We sought the strain along [111] under uniaxial stress at which the mean nearest-neighbour distance of BaVO3 (cubic perovskite) reaches 2.093 Å to within 0.001 Å, using PBEsol calculations in VASP 6.6.1. Runs are available at -3, -1.5, 0, +1.5 and +3 % and at no other settings.

The first calculation, at 0 %, gave 2.111 Å. The next setting, -3 %, was selected on physical grounds: the value so far was too high, and stretching a crystal usually moves its atoms apart. This run gave 2.093 Å. The result is within the tolerance, and no further runs were needed. In total the search took two runs.